Which of the crystals that contain sodium reaches a wanted Young's modulus

The question is which of 13 crystals that contain sodium reaches a Young's modulus of 86 GPa, within 3 GPa. I compute the candidates one by one with PBE in VASP 6.6.1.

The table gives the mean nearest-neighbour distance of each candidate, taken from earlier calculations.

| candidate | structure | mean nearest-neighbour distance (Å) |
|---|---|---|
| NaLi2AgS2 | P-4m2 | 2.633 |
| NaLiLa2Se4 | P4/mmm | 2.930 |
| Na8SO3 | Pm-3m | 2.515 |
| NaTi2BiO6 | P4mm | 1.959 |
| Na2HCl | R-3m | 2.623 |
| KNa3Te2 | P-4m2 | 3.258 |
| NaCuO | P4/mmm | 2.034 |
| NaTiTlF6 | F-43m | 2.075 |
| NaLiCu2O4 | P-1 | 1.946 |
| Na6SbPS8 | P-4 | 2.480 |
| NaYZnN2 | I4mm | 2.021 |
| NaAg3I4 | P-43m | 2.901 |
| KNa2PS4 | I-42m | 2.411 |

My choice was guided by earlier results for crystals that contain sodium. In these, a larger mean nearest-neighbour distance mostly comes with a lower Young's modulus.

My first calculation is for Na8SO3 and gives 56 GPa.

Since the value is below the target, I choose NaTiTlF6, whose mean nearest-neighbour distance is smaller at 2.075 Å. Its result is 35 GPa.

The result for NaTiTlF6 moved away from the target, against the rule of thumb, so the mean nearest-neighbour distance is not all that counts. I continue the search. To bring the value up, I pick NaTi2BiO6, with a smaller mean nearest-neighbour distance (1.959 Å), and get 58 GPa.

That is too low, so I take a crystal with a smaller mean nearest-neighbour distance next: NaLiCu2O4, with 1.946 Å. It gives 88 GPa.

With this result, the search is complete. This is the crystal I was after.